Selection by density among crystals of space group R3m

Target for this search: a density of 5.4 g/cm³, within 0.1 g/cm³, among 10 crystals of space group R3m. The candidates are calculated one by one with CHGNet 0.3.0 in the chgnet package. As a guide, the mean atomic mass of each candidate is tabulated below.

| candidate | mean atomic mass (u) |
|---|---|
| Ga2AsN | 57 |
| GaInSb2 | 107 |
| ZnAlGaO4 | 32 |
| Si3C | 24 |
| MnFe2Co | 56 |
| SiC | 20 |
| GaInCuO4 | 45 |
| Ga2AsP | 61 |
| GaAlP2 | 40 |
| In2O3 | 56 |

For crystals of space group R3m, previous results indicate that the density is mostly higher when the mean atomic mass is higher. This is used to order the candidates.

For ZnAlGaO4, the first candidate, the calculation gave 5.0 g/cm³.

The result falls short of the target. The next candidate is therefore GaAlP2, whose mean atomic mass is higher at 40 u. Its result was 3.2 g/cm³.

The result for GaAlP2 moved away from the target, contrary to the rule of thumb. The mean atomic mass is evidently not the sole factor. The search continues. As the value is too low, the search moved to a higher mean atomic mass, choosing Ga2AsP (61 u). The calculation gave 4.6 g/cm³.

As the value is too low, the search moved to a higher mean atomic mass, choosing GaInSb2 (107 u). The calculation gave 5.4 g/cm³.

This identifies the crystal in question, and no further candidates were examined.